## Working out the share of Sr replaced by Ca needed for a given density in SrSe (rock salt)

What we set out to find was the share of Sr replaced by Ca that brought the density of SrSe (rock salt) to 3.933 g/cm³ within 0.040 g/cm³, using PET-OMAD-S calculations in UPET. Only the settings 0, 25, 75 and 100 % are admissible for the calculations.

Our first try was at 25 %, which came out at 4.472 g/cm³.

The value was above the target, but a single point did not show the direction, so we tried 0 % next and got 4.650 g/cm³.

That was the wrong way. The next run was at 75 %, on the opposite side, and came out at 4.106 g/cm³.

Going by a straight line through the two latest results, the target sat at roughly 99 %. The closest setting on offer was 100 %, which came out at 3.914 g/cm³.

This was close enough to 3.933 g/cm³, so no further runs were needed.